Here the goal is a band gap of 4.28 eV for ZrHf3O8 (I-42m), within 0.02 eV, and the setting to vary is strain along [001] under uniaxial stress. All runs use PBEsol in ABINIT. The available runs are at -3, -2, -1 and 0 %, and computing at any other setting was not possible.

Starting at 0 %, the result is 4.39 eV.

With the first run at the end of the range already too high, the search could only move one way. Running -1 % gave 4.29 eV.

That matches 4.28 eV within tolerance, so the search is done.